Calculations with PBE in VASP were used to find, among 11 crystals of space group P4/mmm, one whose density is 2.9 g/cm³, within 0.1 g/cm³. One candidate was calculated at a time. For each candidate, the mean atomic mass, which was known beforehand, is given in the following table.

```json
[
  {"candidate": "LaSiO", "mean atomic mass (u)": 61},
  {"candidate": "Cs2GeCl", "mean atomic mass (u)": 93},
  {"candidate": "MgZr2N2", "mean atomic mass (u)": 47},
  {"candidate": "La", "mean atomic mass (u)": 139},
  {"candidate": "GePbSe2", "mean atomic mass (u)": 109},
  {"candidate": "PrWCl2", "mean atomic mass (u)": 99},
  {"candidate": "Ta3B2N", "mean atomic mass (u)": 96},
  {"candidate": "LiSi3N2", "mean atomic mass (u)": 20},
  {"candidate": "CsP4", "mean atomic mass (u)": 51},
  {"candidate": "Sb2S", "mean atomic mass (u)": 92},
  {"candidate": "ZrHfSe4", "mean atomic mass (u)": 98}
]
```

The candidates were chosen with the help of earlier results for crystals of space group P4/mmm, in which a higher mean atomic mass mostly goes together with a higher density. The first calculation was done for La and gave a density of 6.3 g/cm³. To bring the result down, Cs2GeCl was taken next, as its mean atomic mass of 93 u is lower. It gave 4.0 g/cm³. A linear estimate from the last two results places the target at a mean atomic mass of about 71 u. The nearest remaining candidate is LaSiO, at 61 u, which gave 4.6 g/cm³. The rule of thumb did not hold for LaSiO: its result lies further from the target. So more than the mean atomic mass counts, and further candidates were calculated. To bring the result down, MgZr2N2 was taken next, as its mean atomic mass of 47 u is lower. It gave 4.9 g/cm³. Against the rule of thumb, MgZr2N2 took the result further from the target. Evidently the mean atomic mass is not the only thing that matters, and the search went on. To bring the result down, LiSi3N2 was taken next, as its mean atomic mass of 20 u is lower. It gave 2.9 g/cm³. The tolerance is met, so this is the crystal that was being looked for.